Biaxial strain in the (001) plane and the volume per atom of SnSiO4 (Cmmm): locating a target value

We want the volume per atom of SnSiO4 (Cmmm) to be 9.818 Å³, within 0.010 Å³. The question is which biaxial strain in the (001) plane gives this. Calculations with PBEsol in VASP 6.6.1 answer it. Calculations are available only at -1.5, -1, -0.5 and 0 %.

At 0 %, the first calculation gives 9.952 Å³. The value so far is too high. We know that stretching a crystal usually gives it more volume. So the next setting is -1 %, on the side this points to. It gives 9.821 Å³. The target of 9.818 Å³ is reached within the tolerance. The search ends after two runs.